At which share of K replaced by Cs does the density of KCl (rock salt) reach 3.43 g/cm³ within 0.07 g/cm³? Determined by calculations with PET-OMAD-S in UPET. Runs are possible only at 0, 25, 50, 75 and 100 %.

Starting at 0 %, the result is 2.04 g/cm³. 25 % is tried next, as the first run, made at the outermost setting, came out too low and left settings on one side only. Result: 2.40 g/cm³. A straight line through the last two results points to about 97 %. The nearest setting, 100 %, gives 3.42 g/cm³. The search is complete after three runs, as this result lies within tolerance.